### A step-by-step screen of crystals that contain zirconium for a wanted density

Our question is which of 10 crystals that contain zirconium has a density of 7.84 g/cm³, allowing a tolerance of 0.10 g/cm³. We calculate the density with rSCAN in VASP, one candidate after another. To guide the search, we use the mean atomic mass, which is already known for every candidate and is listed in the following table.

\begin{tabular}{lrr}
\hline
candidate & structure & mean atomic mass (u) \\
\hline
Zr3HfO8 & P-4m2 & 48.35 \\
ZrSiO4 & I4\_1/amd & 30.55 \\
ZrH & P4\_2/mmc & 46.12 \\
ZrB12 & Fm-3m & 17.00 \\
Ba2ZrSnO6 & Fm-3m & 58.06 \\
ZrRu & CsCl type & 96.15 \\
ZrTiPb2O6 & P4mm & 64.95 \\
Zr2HfO6 & P-3m1 & 50.77 \\
ZrN & rock salt & 52.62 \\
ZrGeO4 & Cmmm & 37.98 \\
\hline
\end{tabular}

To choose among the candidates, we rely on earlier results for crystals that contain zirconium. In those, a higher mean atomic mass has mostly been accompanied by a higher density. For ZrGeO4, the first candidate, the result is 5.66 g/cm³. That falls short of the target, so we move to a higher mean atomic mass and calculate ZrTiPb2O6 (64.95 u). The result is 7.90 g/cm³. This crystal therefore meets the target of 7.84 g/cm³ within the tolerance, and the search stops after two runs.